**Selection of a crystal with a target lattice parameter a from crystals with the rock-salt structure**

A lattice parameter a of 5.35 Å, within 0.03 Å, was sought among 11 crystals with the rock-salt structure by calculating one candidate at a time with PET-OMAD-S in UPET 0.3.1.

The mean atomic mass of each candidate is already known and is listed below.

```
candidate  mean atomic mass (u)
BeTe                       68.3
GeS                        52.3
GaAs                       72.3
CdAs                       93.7
BiS                       120.5
MgS                        28.2
TiB                        29.3
AlSb                       74.4
LaTe                      133.3
AlIn                       70.9
MgTe                       76.0
```

In the search, use was made of the tendency, seen in earlier results for crystals with the rock-salt structure, of a higher mean atomic mass to go mostly with a larger lattice parameter a.

First, CdAs was calculated, yielding a lattice parameter a of 5.57 Å. This result is too high, so a candidate with a lower mean atomic mass was taken next: MgTe, with a mean atomic mass of 76.0 u. It gave 5.90 Å. Contrary to expectation, the result for MgTe lies further from the target, so the mean atomic mass alone is not decisive. Further candidates were then calculated. As the value exceeded the target, TiB, whose mean atomic mass is lower at 29.3 u, was calculated next and gave 4.49 Å. A straight line through the last two results indicates a mean atomic mass near 57.8 u. Among those left, GeS (52.3 u) is nearest and gave 5.34 Å. Since the result corresponds to the target of 5.35 Å, this crystal was taken as the one sought.